We want to find the pressure at which the mean nearest-neighbour distance of Nb3Sn (Pm-3n) reaches 2.663 Å, within 0.002 Å. To answer this, we run calculations with PBEsol in VASP 6.6.1. We can only run the calculations at 0, 3, 6 and 9 GPa.

We start at 0 GPa and obtain 2.705 Å. The current value is too high, and pressure usually brings the atoms closer together. The next setting is therefore 6 GPa. It returns 2.677 Å. We fit a straight line to the last two runs and find the target at roughly 9.0 GPa. Running at 9 GPa, the nearest available setting, gives 2.664 Å. This meets the target of 2.663 Å within the tolerance, and the search finishes after three runs.